## Adjustment of the lattice parameter c of AlGa3In2P6 (Cm) by variation of pressure

At which pressure does AlGa3In2P6 (Cm) attain a lattice parameter c of 6.9154 Å, within 0.0100 Å? The question was addressed by a series of PBEsol calculations in VASP. No settings other than 0, 3, 6 and 9 GPa are accessible in the calculations.

The search was started at 0 GPa, where a value of 7.0111 Å was obtained. Because pressure usually shortens the lattice parameters, a result that is too high indicates on which side the next setting lies. 6 GPa was therefore run, giving 6.8286 Å. A linear estimate from the last two results places the target near 3.1 GPa. The closest available setting is 3 GPa, which gave 6.9200 Å. The required value of 6.9154 Å is reproduced within the tolerance. No further settings were tried.